Which of 9 crystals that contain cadmium has a maximum zone-centre phonon frequency without LO shift of 187.81 cm⁻¹, within 5.00 cm⁻¹? The maximum zone-centre phonon frequency without LO shift is calculated with PBEsol in the unnamed plane-wave code, one candidate at a time.

Earlier calculations give the volume per atom for each candidate, as follows.

\begin{tabular}{lr}
\hline
candidate & volume per atom (Å³) \\
\hline
Cd2AsCl (R3m) & 28.78 \\
Cd3HgTe4 (P3m1) & 34.26 \\
LiCdAuSn (F-43m) & 18.76 \\
Cd3Pd (Cu3Au type) & 18.02 \\
Zn3CdTe4 (Pmm2) & 29.36 \\
Cd3TeS2 (P3m1) & 27.63 \\
Cd3Hg2SeS4 (I-4m2) & 25.62 \\
SrCaCd4P4 (C2/m) & 22.40 \\
CdCu2SiSeO3 (Cm) & 13.70 \\
\hline
\end{tabular}

The choice is guided by earlier results for crystals that contain cadmium: a larger volume per atom usually comes with a lower maximum zone-centre phonon frequency without LO shift. The search starts with SrCaCd4P4, which gives 292.58 cm⁻¹. Too high. Next is a crystal with a larger volume per atom: Cd3Hg2SeS4, at 25.62 Å³. It gives 279.00 cm⁻¹. This is too high, so the next candidate has a larger volume per atom: Cd3TeS2, with 27.63 Å³. It gives 286.35 cm⁻¹. Against the rule of thumb, Cd3TeS2 moved the result away from the target. The volume per atom does not decide alone. Because the result is too high, we move to a larger volume per atom and choose Zn3CdTe4 (29.36 Å³). Its result is 186.29 cm⁻¹. This is within the tolerance, and the search stops at this crystal after four runs.